### Finding the biaxial strain in the (0001) plane that gives AlInP2 (P3m1) a target in-plane stress

The in-plane stress of AlInP2 (P3m1) should come to -2.62 GPa, within 0.30 GPa. Runs with PBEsol in VASP search for the biaxial strain in the (0001) plane that gives it. Calculations can be done at -1.6, -0.8, +0.8 and +1.6 % and at no other settings.

First run at +1.6 %: 2.45 GPa. Because more stretching needs more tensile stress, a value that is too high points to +0.8 % as the next setting. It gives 1.26 GPa. A straight line through the two latest runs hits the target at about -1.81 %. At -1.6 %, the nearest available setting, the result is -2.70 GPa. This meets the target of -2.62 GPa within tolerance, and no further runs are needed.